Among 9 crystals of three elements, a crystal with a minimum direct gap of 1.428 eV is sought, within a tolerance of 0.060 eV. Each candidate is calculated in turn, with GLLB-SC in GPAW 26.7.0. The crystal structures were relaxed beforehand with PBE+D3(BJ). As a guide, the mean atomic mass of each candidate is tabulated below.

| candidate | structure | mean atomic mass (u) |
|---|---|---|
| HfPt2Se6 | C2/m | 115.83 |
| CuTe2Cl | P2_1/c | 88.55 |
| W2Se3S | P-6m2 | 106.11 |
| Mo4Se3S5 | Pm | 65.08 |
| ZrIN | Pmmn | 77.38 |
| Bi2Te2S | R3m | 141.04 |
| PdPtCl4 | Pc | 73.88 |
| Mo3Se5S | Cm | 79.42 |
| Cd2HgCl6 | C2/m | 70.90 |

Among crystals of three elements, a higher mean atomic mass has in earlier results mostly gone with a smaller minimum direct gap, and the selection is made accordingly.

First, HfPt2Se6 was calculated, giving 0.882 eV. Too low. Following the rule of thumb, W2Se3S was chosen next for its lower mean atomic mass of 106.11 u, and it gave 1.260 eV. The value lies below the target. The next calculation was for Mo3Se5S, which has a lower mean atomic mass (79.42 u), and the result was 1.778 eV. The straight line through the two latest results met the target at a mean atomic mass of about 97.45 u, and CuTe2Cl, at 88.55 u, was the nearest candidate left. It gave 1.433 eV. This identifies the crystal in question, and no further candidates were examined.